The goal is to find, among 8 films with (10-11) faces, a crystal with a maximum atomic spin moment of 2.8 μB. A deviation of 0.1 μB is accepted. The maximum atomic spin moment of each candidate is computed separately with PBE in VASP 6.6.1.

For each candidate, the density of states near the Fermi level is already available from earlier calculations. These values are collected in the following table.

```
candidate	crystal structure	film	DOS within 0.2 eV of the Fermi level (states/eV per atom)
VNi2S2(10-11)	–	8 Å, V at the surface	0.82
NiPd(10-11)	R-3m	9.3 Å	1.66
CrNi2S2(10-11)	–	8 Å, Cr at the surface	0.59
AlCo(10-11)	R-3m	4.7 Å	0.62
FeCu4(10-11)	R-3m	4.4 Å	0.53
Al4Co(10-11)	R-3m	4.9 Å	0.53
Ni4Pd(10-11)	R-3m	4.5 Å	1.89
Ni2Cu3(10-11)	R-3m	8.7 Å	0.86
```

Among films with (10-11) faces, a higher density of states near the Fermi level mostly goes with a smaller maximum atomic spin moment. The search uses this rule to choose the next candidate.

1. First, AlCo(10-11) is calculated. The result is 1.5 μB.
2. The result falls short of the target. So we choose FeCu4(10-11), whose density of states near the Fermi level is lower at 0.53 states/eV per atom. Its result is 2.7 μB.

This crystal fulfils the target of 2.8 μB. The search is complete.